Among 12 crystals that contain lead, one with a maximum atomic spin moment of 1.39 μB, within 0.09 μB, is sought. Calculations use PBEsol in VASP, one candidate per run.

Known mean nearest-neighbour distances of the candidates, from earlier calculations, are as follows.

| candidate | structure | mean nearest-neighbour distance (Å) |
|---|---|---|
| HfRuPb2O6 | I4mm | 2.11 |
| Ti2Sn2Pb3C3 | P3m1 | 2.32 |
| TaFePb2O6 | Pmm2 | 2.07 |
| RuPb2BiO6 | Fm-3m | 2.17 |
| VPb2AsO6 | Pmm2 | 1.94 |
| Mn4Co8PbSb3 | Pm-3m | 2.55 |
| Y2MnNiPb2 | P-4m2 | 2.84 |
| LaFe2PbO6 | R32 | 2.04 |
| TiMnZnPb | Pmm2 | 2.65 |
| LiTbPb | half-Heusler | 2.87 |
| Mn3GaCo3Pb | P4mm | 2.50 |
| CrPbTeS | R3m | 2.68 |

The choice of candidate follows a trend seen in earlier results for crystals that contain lead. There, a larger mean nearest-neighbour distance mostly comes with a larger maximum atomic spin moment. Mn3GaCo3Pb is calculated first. Its maximum atomic spin moment is 3.10 μB. The result is above the target, so the next candidate has a smaller mean nearest-neighbour distance: HfRuPb2O6, at 2.11 Å. It gives 1.35 μB. This crystal meets the target of 1.39 μB within tolerance. The search ends after two runs.